We wanted to find the pressure at which ZrTiO4 (I4_1md) had a lattice parameter c of 6.18 Å, give or take 0.01 Å. For that we ran rigid-ion Morse in LAMMPS 22 Jul 2025. Only the settings 0, 3, 6, 9 and 12 GPa are admissible for the calculations.

Our first try was at 0 GPa, which came out at 6.25 Å. At this point the value was too high. We knew that pressure usually shortens the lattice parameters, so we moved to 6 GPa, which gave 6.21 Å. The direction was right, but we had not gone far enough. We continued to 9 GPa, which came out at 6.20 Å. Going by a straight line through the two latest results, the target sat at roughly 15.0 GPa. The closest setting on offer was 12 GPa, which came out at 6.18 Å. So we had hit the target within the tolerance and stopped.